At which share of C replaced by B does the lattice parameter a of Ti3NbC4 (Pmmm) come to 3.083 Å, within 0.001 Å? This is determined with PET-OMAD-S in UPET 0.3.1. Computations were restricted to 0, 6.25, 12.5 and 25 %.

We start at 25 %, which gives 3.089 Å.
With the first run at an end of the range and its value too high, the remaining candidates all lie on one side. 12.5 % comes next and yields 3.083 Å.
This meets the target within tolerance, which ends the search.